The task is to find the biaxial strain in the (100) plane at which MgCd2Te2S (Imm2) has a density of 4.53 g/cm³, to within 0.01 g/cm³. The calculations use PET-OMat-S in UPET. Keep in mind that runs exist only for 0, +1, +2 and +3 %, so the answer must be one of these settings.

We begin at +2 %, where the calculation gives 4.58 g/cm³. The value so far is too high. Since stretching a crystal usually lowers its density, the next setting to try is +3 %, which gives 4.52 g/cm³. This is within the tolerance, so the search ends here. Exactly 4.53 g/cm³ would lie at about +2.83 %, according to an interpolation between the runs.